Calculations with PBEsol in VASP are used to find at which strain along [001] under uniaxial stress the maximum atomic spin moment of CaCoNiP2 (I-4m2) equals 0.519 μB, within 0.007 μB. Calculations are available only at 0, +1.2, +2.4 and +3.6 %.

The calculation at +2.4 %, the first in the series, gives 0.569 μB. This is above the target. One run does not show which way to go, so a second run is made at +3.6 %. It gives 0.599 μB. The last two runs, joined by a straight line, point to about +0.4 %. The nearest setting on offer is 0 %. It gives 0.505 μB. The runs at 0 % and +2.4 % lie on either side of the target, so +1.2 %, between them, is tried. It gives 0.540 μB. The search ends without a match. Between 0 % and +1.2 %, two adjacent settings, the result crosses the target of 0.519 μB, although neither comes within the tolerance. Of the two, 0 % comes closest with 0.505 μB. Interpolating linearly gives a setting of about +0.5 %.

All the runs described above are collected in the following table, in the order they were carried out.

| strain (%) | max. spin moment of an atom (μB) |
|---|---|
| 2.4 | 0.569 |
| 3.6 | 0.599 |
| 0 | 0.505 |
| 1.2 | 0.540 |